Calculations with DD-PBE0, run in the unnamed code, are used here to find which of 10 crystals of three elements has a band gap of 5.28 eV, within a tolerance of 0.10 eV, testing one candidate at a time. Before these calculations, each structure was relaxed with another method, r2SCAN.

To guide the choice, the table below gives the mean atomic mass of each candidate, which is known in advance.

| candidate | structure | mean atomic mass (u) |
|---|---|---|
| Ti2N2O | Cmc2_1 | 27.95 |
| Ga2Se2S | Imm2 | 65.89 |
| AlGaS5 | I-4 | 36.71 |
| LaNbO4 | C2/m | 49.30 |
| HfSi3O8 | Immm | 32.56 |
| Ge2N2O | Cmc2_1 | 37.85 |
| TeSeO6 | R-3 | 37.82 |
| HfRhP | half-Heusler | 104.12 |
| Mg3SeS2 | Cmcm | 36.00 |
| Zn2SeS | I-42d | 60.45 |

Earlier results for crystals of three elements show that those with a higher mean atomic mass mostly have a smaller band gap. This trend guides the choice among the candidates.

The calculation for Zn2SeS, the first candidate, gives 2.89 eV.

Too low, so we move to a lower mean atomic mass. The choice is HfSi3O8, whose mean atomic mass is 32.56 u, and its result is 6.52 eV.

Joining the last two results with a straight line points to a mean atomic mass near 42.09 u. The closest remaining candidate is Ge2N2O, at 37.85 u, which yields 5.27 eV.

With this, the target of 5.28 eV is met within the tolerance, and the search among the crystals is over.